We determine the pressure at which HfTi3O8 (C222) has a volume per atom of 11.287 Å³. The tolerance is 0.050 Å³. Calculations use PET-MAD-S 1.6 as implemented in UPET 0.3.1. Calculations are available only at 0, 4, 8, 12 and 16 GPa.

The initial setting is 0 GPa. It yields 12.027 Å³. The result to date is too high. The next step follows from the fact that pressure lowers the volume per atom. Setting 4 GPa gives 11.764 Å³.

A straight line through the last two runs reaches the target near 11.3 GPa. The nearest available setting is 12 GPa. It gives 11.294 Å³. With this result inside the tolerance, the search stops.

The full sequence of runs is summarized below.

| pressure (GPa) | volume per atom (Å³) |
|---|---|
| 0 | 12.027 |
| 4 | 11.764 |
| 12 | 11.294 |